Question: which of the 13 crystals of space group Cmcm has a formation energy of -1.8732 eV/atom, within 0.0900 eV/atom? I calculate the formation energy with r2SCAN in VASP, one candidate at a time. From earlier calculations I already have the mean nearest-neighbour distance of each candidate:

```
candidate  mean nearest-neighbour distance (Å)
Sn2Pb3O7                                2.1694
BaPdS2O                                 2.2837
Hf2ZnO5                                 2.0042
BaBi2                                   3.3753
Li2SeO4                                 1.7519
VB                                      2.0071
YbSi                                    2.7382
KTaO3                                   2.0280
SrPb                                    3.2910
CaSn                                    3.0899
Ti2Nb                                   2.7604
CsCuCl2                                 2.5714
K2AgAs                                  2.9768
```

My choice follows earlier results for crystals of space group Cmcm, in which a larger mean nearest-neighbour distance mostly came with a higher formation energy. First candidate: KTaO3. Its formation energy comes out as -2.6827 eV/atom. Too low. I switch to a larger mean nearest-neighbour distance, choosing YbSi at 2.7382 Å: -0.6927 eV/atom. Drawing a straight line through the last two points, I expect the target near a mean nearest-neighbour distance of 2.3169 Å. I take BaPdS2O (2.2837 Å) and get -1.2125 eV/atom. That is above the target. I move to a smaller mean nearest-neighbour distance and take Sn2Pb3O7 (2.1694 Å), which gives -1.5160 eV/atom. No match found. I made four runs in total. The data so far and the search rule suggest the crystal should have a mean nearest-neighbour distance from 2.0280 Å to 2.1694 Å, but every candidate left untried falls outside that range. The closest was Sn2Pb3O7 (-1.5160 eV/atom).